The biaxial strain in the (100) plane at which Sr3Ni2O5 (Immm) attains a density of 5.617 g/cm³, within 0.020 g/cm³, is sought through calculations with PBE in VASP. Results are available solely for -2.4, -1.2, 0, +1.2 and +2.4 %.

The first run, at -1.2 %, gives 5.540 g/cm³.

With the current value too low, the search moves to -2.4 %, because stretching a crystal usually lowers its density. This setting gives 5.628 g/cm³.

The target of 5.617 g/cm³ is thus met within the tolerance.

Interpolation between the runs places the exact value of 5.617 g/cm³ at about -2.25 %.